Goal: find, among 13 crystals that contain antimony, a crystal whose effective hole mass is 0.35 mₑ within 0.03 mₑ. Calculations use r2SCAN+D3(BJ) in VASP 6.6.1, one candidate at a time. Earlier calculations already give the band gap of every candidate, listed below.

```
candidate             band gap (eV)
Ga3SbTe4Se2 (Pm)              0.548
Al3Ga3Sb2As3P (P31m)          1.237
BiSb5Te9 (Cm)                 0.353
InSbTe2Se (R3m)               0.363
SbSBr (Pnma)                  1.963
Sb6Te7Se2 (C2/m)              0.338
Bi3SbTeSe3S2 (Cm)             0.526
Al3GaSb2P2 (P-4m2)            1.042
Sb4Se3S3 (Pmc2_1)             1.138
GaAlSb2 (Cm)                  0.761
BiSbSe3 (Cm)                  0.405
BiSbS2I2 (Pmn2_1)             1.881
BiSbSe3 (C2/m)                0.700
```

For crystals that contain antimony, past results show a larger band gap usually together with a larger effective hole mass. Candidates are picked accordingly.

BiSbSe3 (C2/m) is calculated first and gives 0.56 mₑ. Above target, so the next pick is Sb6Te7Se2, whose band gap, 0.338 eV, is smaller. Result: 0.11 mₑ. A linear estimate from the last two results places the target near a band gap of 0.531 eV. The closest remaining candidate is Bi3SbTeSe3S2 (0.526 eV), which gives 0.30 mₑ. The linear estimate from the last two results is a band gap of about 0.575 eV. Of the crystals left, Ga3SbTe4Se2, at 0.548 eV, is nearest, and it gives 0.37 mₑ. This is the crystal we were looking for, so the search stops here.